At which strain along [100] under uniaxial stress does the density of TiVGe4 (F222) come to 7.02 g/cm³, within 0.01 g/cm³? Calculations with PBE in Quantum ESPRESSO answer this. Only the settings -1.6, -0.8, 0, +0.8 and +1.6 % are available for this search.

At 0 %, the first calculation gives 6.95 g/cm³. The value so far is too low. Since stretching a crystal usually lowers its density, the search moves to -0.8 %, which gives 6.99 g/cm³. A straight line through the last two runs reaches the target at about -1.40 %. The nearest available setting is -1.6 %, and it gives 7.02 g/cm³. This meets the target: -1.6 % gives 7.02 g/cm³, after three runs.